The question is which of 15 films that contain silicon has an electron affinity of 2.67 eV, within 0.10 eV. I answer it by calculating the candidates one after another with PBE in CP2K.

The table below gives the band gap of each candidate, as known from earlier calculations.

```
candidate         crystal structure             film  band gap (eV)
Si2Ge(100)                    I-4m2  3.9 Å, H-capped            2.1
Si2GeN4(010)                 P2_1/m            7.4 Å            0.8
Si4GeC(11-20)                  P3m1            3.6 Å            0.5
Si3GeSnC3(11-20)               P3m1            6.8 Å            0.4
TiSiO4(100)                    Cmmm            9.4 Å            0.5
Si5Ge(100)                     Imm2  5.8 Å, H-capped            1.5
HfSiO4(110)                I4_1/amd            4.7 Å            4.0
Si3Ge(010)                   P2_1/m  3.9 Å, H-capped            3.0
Si3Sn(11-20)                    R3m  8.1 Å, H-capped            1.3
Si3Ge2C(11-20)                 P3m1            3.6 Å            0.5
SiGe2Pb(11-20)                 P3m1            4.2 Å            0.4
Y2Si2O7(110)                   C2/m           10.7 Å            4.3
SiGe2Sn(11-20)                 P3m1  6.2 Å, H-capped            1.8
Si2N2O(010)                  Cmc2_1           11.1 Å            3.4
SiGe2Sn3(11-20)                P3m1  4.3 Å, H-capped            1.6
```

To choose the next candidate, I relied on earlier results for films that contain silicon: in these, a larger band gap mostly comes with a smaller electron affinity.

First I calculated Si3GeSnC3(11-20), and the electron affinity is 4.21 eV. Above target, so the next candidate is Si2Ge(100), with a larger band gap of 2.1 eV. It gives 2.97 eV. Since the result is too high, I moved to Si3Ge(010), whose band gap is larger at 3.0 eV. The result is 2.63 eV. With 2.63 eV for Si3Ge(010), the target of 2.67 eV is met. In all I made three runs.